Goal: a lattice parameter a of 4.2209 Å for TaPb2BiO6 (P4/mmm), within 0.0040 Å, set by pressure. All runs are MACE-MPA-0 calculations in MACE. Permitted settings for the runs are 0, 2, 4, 6 and 8 GPa. Intermediate values are not available.

Starting at 0 GPa gives 4.2887 Å.

Pressure usually shortens the lattice parameters. As the value is too high, 4 GPa is the next setting to try. It gives 4.2419 Å.

A linear estimate from the last two runs puts the target at about 5.8 GPa. The run at 6 GPa, the closest setting, gives 4.2213 Å.

The target is met within the tolerance, which ends the search.